Strain along [0001] under uniaxial stress needed for a given volume per atom in TiTaCo9W (P3m1)

We look for the strain along [0001] under uniaxial stress that brings the volume per atom of TiTaCo9W (P3m1) to 11.497 Å³, within 0.020 Å³, using PET-OMat-S calculations in UPET. Runs are possible only at the following settings: -2.4, -1.2, 0, +1.2 and +2.4 %.

The search starts at 0 %, which gives 11.674 Å³. So far the value is too high, and stretching a crystal usually gives it more volume. Hence the next run uses -2.4 %. Result: 11.511 Å³. This matches the target of 11.497 Å³ within the tolerance, so the search ends after two runs.